For TaNbC2 (P-6m2), the biaxial strain in the (0001) plane giving a mean nearest-neighbour distance of 2.13 Å within 0.01 Å is sought by calculation (revPBE, Quantum ESPRESSO). Runs can be set up at -0.8, 0, +0.8 and +1.6 %. Intermediate settings are not possible.

At 0 % the first run gives 2.15 Å. Value too high at this point. Because stretching a crystal usually moves its atoms apart, the correction points toward -0.8 %. Run at -0.8 %: 2.13 Å. The target was 2.13 Å, and this result is within tolerance. Done.